Finding among crystals that contain titanium a crystal with a given formation energy

Among 16 crystals that contain titanium, the workflow searches for one with a formation energy of −1.1883 eV/atom within 0.1000 eV/atom. The formation energy is obtained from r2SCAN calculations in the unnamed code, one candidate at a time.

The following table gives the mean nearest-neighbour distance of the candidates, as obtained in earlier calculations.

\begin{tabular}{lrr}
\hline
candidate & structure & mean nearest-neighbour distance (Å) \\
\hline
Sc2TiN3 & P-3m1 & 2.181 \\
Ti3VSi2Ge2 & Pmmm & 2.575 \\
TiVS4 & I4\_1md & 2.303 \\
ZrTiO4 & Pmma & 2.011 \\
Ba2ZrTiO6 & Fm-3m & 2.181 \\
Ti3NbSi4 & Pmm2 & 2.664 \\
ZrTi2O & Cmmm & 2.145 \\
BaTiS3 & P4mm & 2.539 \\
Sr2TiSnO6 & I4/m & 2.099 \\
BaTiSe3 & cubic perovskite & 2.736 \\
TiAl4Co & Amm2 & 2.543 \\
Ti4C3N & Pm-3m & 2.151 \\
CaTiO3 & I4/mcm & 2.042 \\
TiAlCoRu & F-43m & 2.562 \\
TiVC & P4/nmm & 2.017 \\
Hf3TiO8 & Cmmm & 2.137 \\
\hline
\end{tabular}

Earlier results for crystals that contain titanium show that those with a larger mean nearest-neighbour distance mostly have a higher formation energy. The next candidate is chosen with this in mind.

The first candidate is Ba2ZrTiO6, with a calculated formation energy of −3.5054 eV/atom. The result is below the target. The search therefore moves to a crystal with a larger mean nearest-neighbour distance, Ti3NbSi4 (2.664 Å), which gives −0.4366 eV/atom. From the last two points, a straight line predicts a mean nearest-neighbour distance of roughly 2.546 Å. The nearest remaining crystal is TiAl4Co, with 2.543 Å. It yields −0.3349 eV/atom. The result for TiAl4Co moved away from the target, against the rule of thumb, so the mean nearest-neighbour distance is not all that decides the outcome. The search continues. To bring the value down, the next candidate should have a smaller mean nearest-neighbour distance. The choice is TiVS4, at 2.303 Å, which gives −1.1325 eV/atom. This crystal is the one that was looked for, so the search ends here.